Among 11 crystals of space group R-3m, we look for one with a bulk modulus of 163.09 GPa, to within 8.00 GPa. Each candidate is calculated in turn, with r2SCAN in VASP. Earlier calculations give us the mean nearest-neighbour distance of every candidate, listed below.

```
candidate  mean nearest-neighbour distance (Å)
ZrTaC2                                   2.269
CoPtO2                                   1.924
Y2HfB6                                   2.097
K4CdP2                                   2.916
CdSnAs2                                  2.828
MnPt                                     2.698
AlAu                                     2.696
Cd2SeS                                   2.774
Cu                                       2.527
BaTiF6                                   1.989
Rh3Ge2Se2                                2.482
```

For crystals of space group R-3m, earlier results suggest a simple rule: a larger mean nearest-neighbour distance mostly means a lower bulk modulus. We follow it here. Our first calculation, for CoPtO2, gives 265.27 GPa. Too high, so we move to a larger mean nearest-neighbour distance and try ZrTaC2 (2.269 Å), which gives 283.11 GPa. ZrTaC2 does not follow the rule of thumb, as its result lies further from the target. So the mean nearest-neighbour distance alone does not settle it, and we continue. Since the result is above the target, we pick CdSnAs2, with a larger mean nearest-neighbour distance of 2.828 Å. Result: 71.92 GPa. A straight line through the last two results puts the target at a mean nearest-neighbour distance of about 2.587 Å. Of those left, Cu comes nearest (2.527 Å), and it gives 162.43 GPa. This crystal meets the target, and we stop after four runs.